The ionisation energy across films with (11-20) faces: finding a match to a target

Which of 12 films with (11-20) faces has an ionisation energy of 5.1 eV, to within 0.1 eV? We calculate the ionisation energy with AM05 in SIESTA, one candidate at a time. Structural relaxation was carried out earlier with PBEsol and not repeated for these calculations. We already have the band gap for each candidate from previous calculations:

| candidate | crystal structure | film | band gap (eV) |
|---|---|---|---|
| AlGaB2N4(11-20) | P3m1 | 7.2 Å | 2.3 |
| ScZn2Te3H(11-20) | P-6m2 | 7.8 Å | 0.8 |
| ZnCdSe2(11-20) | R3m | 10.3 Å | 1.7 |
| LuYO3(11-20) | P6_3/mmc | 5.5 Å | 2.6 |
| InAgGe2O6(11-20) | R-3 | 7.8 Å | 1.0 |
| Cd2Hg2Te3Se(11-20) | P3m1 | 9.1 Å | 1.3 |
| Ge2SnSe3(11-20) | P3m1 | 8.0 Å | 0.8 |
| Li2TaNbO6(11-20) | R-3 | 7.7 Å | 2.7 |
| Al2O3(11-20) | R3m | 7.5 Å | 3.2 |
| CdAs2O6(11-20) | P-31m | 7.3 Å | 1.5 |
| AlWN2(11-20) | P3m1 | 5.9 Å | 0.3 |
| Si3Ge2C(11-20) | P3m1 | 3.6 Å | 0.5 |

For films with (11-20) faces, previous results suggest that the ionisation energy is mostly higher where the band gap is larger. The choice is guided by this.

The search begins with Si3Ge2C(11-20), which gives 4.8 eV.

The value is below the target, so we turn to a crystal with a larger band gap. For ScZn2Te3H(11-20), at 0.8 eV, the result is 5.1 eV.

This result is within the tolerance of the target value, so the search stops, having needed two runs.